The aim here is to find at which biaxial strain in the plane normal to [001] the pressure of Ti (hcp) comes to 5.1 GPa, within 0.3 GPa. I answer this with PBE calculations in the unnamed plane-wave code. Calculations can be carried out only at the following settings: -4.16, -3.64, -2.07, -1.73, +0.97, +2.28, +3.48, +3.79 and +4.66 %.

The initial calculation at -1.73 % resulted in 2.3 GPa.

Given that stretching a crystal lowers the pressure in it, and that the value so far was too low, the appropriate next setting was -4.16 %. At this setting I found 5.8 GPa.

A straight line through the last two runs reaches the target at about -3.67 %. The nearest available setting is -3.64 %, which gave 5.1 GPa.

With this value inside the tolerance, I stopped the search after three runs in total.